Which of the crystals of four elements has the wanted minimum direct gap?

The goal here is to find, among 11 crystals of four elements, a crystal with a minimum direct gap of 1.20 eV, within 0.10 eV. Each candidate is calculated separately with PBEsol in the unnamed plane-wave code.

From earlier calculations, the candidates have the following values of mean nearest-neighbour distance.

```
candidate           mean nearest-neighbour distance (Å)
Ge6Te2Se3S (Cm)                                    2.65
Zn3TeSeS (P3m1)                                    2.43
Mg4TiSiO8 (F-43m)                                  1.83
SrSc2ZrO6 (P4/mmm)                                 2.12
SrCdSn2P4 (I-4)                                    2.57
Al3Ga2InSb6 (Pm)                                   2.66
NbSn2BiO6 (Amm2)                                   2.03
Mg2Zn3TeSe4 (R3m)                                  2.49
Li2YInO4 (I-4m2)                                   2.19
Al2Cu2TeS3 (C2)                                    2.31
Ba2VAlO6 (Pmm2)                                    2.01
```

We can narrow the search with a trend seen in earlier results for crystals of four elements: those with a larger mean nearest-neighbour distance mostly have a smaller minimum direct gap. The first candidate is Mg2Zn3TeSe4, with a minimum direct gap of 0.51 eV. Too low. The next choice is Zn3TeSeS, with a smaller mean nearest-neighbour distance of 2.43 Å, and it yields 0.25 eV. Here the rule of thumb fails: the result for Zn3TeSeS lies further from the target. Other things besides the mean nearest-neighbour distance matter, and we go on. Since the result is below the target, we look for a smaller mean nearest-neighbour distance. Li2YInO4, at 2.19 Å, gives 3.00 eV. The linear estimate from the last two results is a mean nearest-neighbour distance of about 2.35 Å. The closest remaining candidate is Al2Cu2TeS3, with 2.31 Å, and it yields 1.14 eV. That is close enough to 1.20 eV, and the search among the crystals is complete.